At which biaxial strain in the (001) plane does the mean nearest-neighbour distance of Al3GaIn2P2N4 (P1) come to 2.0310 Å, within 0.0010 Å? Runs with PET-OMat-S+D3(BJ) in UPET 0.3.1 were made to find out. Runs were possible only at the following settings: 0, +1.2, +2.4 and +3.6 %.

The first run, at +2.4 %, gave 2.0507 Å. The value so far was too high. Since stretching a crystal usually moves its atoms apart, the next run used 0 %, which gave 2.0304 Å. The result fell within the tolerance, and no further runs were needed.